Here the question is at what strain along [1-100] under uniaxial stress the uniaxial stress of CdSe (wurtzite) comes to -0.5 GPa within 0.1 GPa, and it is answered by r2SCAN calculations run in the unnamed code. Only the settings -2.4, -1.2, +1.2 and +2.4 % were accessible in the calculations.

A value of 1.0 GPa is obtained in the first run, at +2.4 %. It is known that more stretching needs more tensile stress. With the current value too high, +1.2 % is chosen next and yields 0.5 GPa. A linear estimate from the last two points puts the target near -1.2 %, so the next run is at -1.2 %, the closest available setting. It yields -0.5 GPa. With this value inside the tolerance, the search is complete.

Below, the complete set of runs described in this section is given in the sequence in which they were made.

```
strain (%),uniaxial stress (GPa)
2.4,1.0
1.2,0.5
-1.2,-0.5
```